We sought, among 17 crystals of four elements, a crystal with a volume per atom of 21.71 Å³, within 0.80 Å³. The volume per atom was calculated for one candidate at a time with PBE in VASP. The candidates and their known mean atomic mass are as follows.

| candidate | mean atomic mass (u) |
|---|---|
| Ta3CrMo2N6 (C2/m) | 73 |
| YAl2BN4 (P3m1) | 26 |
| Hf4SN4O (Cm) | 82 |
| BaGa2CoPt (P2_1/c) | 106 |
| Zn3Cd3TeS5 (P3m1) | 68 |
| Sm2TbMn2Ge3 (Cmcm) | 98 |
| AlGa2SbP2 (Imm2) | 58 |
| CaMgHN (I4_1md) | 20 |
| Cs2BaTiS4 (P-3m1) | 72 |
| Li2NbVO6 (Amm2) | 25 |
| NbAlNiCu (P4mm) | 61 |
| YScAl2N4 (P3m1) | 30 |
| Cu3AsP2Cl2 (Fmm2) | 50 |
| Hf6SiSnO16 (C2/m) | 61 |
| Pb8Te3Se3S2 (Pm) | 146 |
| ScAlInN3 (P2_1/m) | 38 |
| Nd2Co12As3P4 (P-6) | 64 |

Among crystals of four elements, a higher mean atomic mass has in earlier results mostly gone with a larger volume per atom. The selection of candidates was guided accordingly.

The first candidate is Nd2Co12As3P4, for which the volume per atom comes out at 13.03 Å³.

Being below the target, this result points to a higher mean atomic mass. Sm2TbMn2Ge3, with 98 u, was therefore calculated next and gives 21.16 Å³.

This crystal meets the requirement, and no further candidates were examined.